The aim is to find the thickness of a film with (001) faces giving Mg2ZnO3 (Immm) a band gap of 3.072 eV, accurate to 0.020 eV. Each run is an HSE06@PBE calculation in GPAW. Structures were not relaxed in these runs but taken from a prior relaxation with PBE. The runs are restricted to 4.5, 9.1, 13.6 and 18.1 Å. No other settings can be used.

The search begins with a run at 9.1 Å, giving 2.982 eV. This is below the target. With only one point, the direction is not yet clear, so we try 4.5 Å next, which gives 2.012 eV.

The direction was wrong. A run on the other side, at 18.1 Å, gives 3.111 eV. Since the results at 9.1 Å and 18.1 Å bracket the target, we try 13.6 Å, which lies between them, and get 3.067 eV. This meets the target of 3.072 eV within the tolerance, so no further runs are needed.